## Setting the lattice parameter b of Si2GeN4 (Pm) by varying the pressure

Our question concerns Si2GeN4 (Pm): which pressure yields a lattice parameter b of 2.986 Å within 0.004 Å? We proceed by running PBE calculations in Quantum ESPRESSO 7.5. Since calculations could be done at 0, 5, 10 and 20 GPa only, the question must be answered among these values.

At 5 GPa, the starting point, the result is 2.967 Å.

0 GPa is the next choice: the value is too low, and pressure usually shortens the lattice parameters. It yields 2.988 Å.

We have thus reached 2.986 Å within the tolerance, and the search finishes here.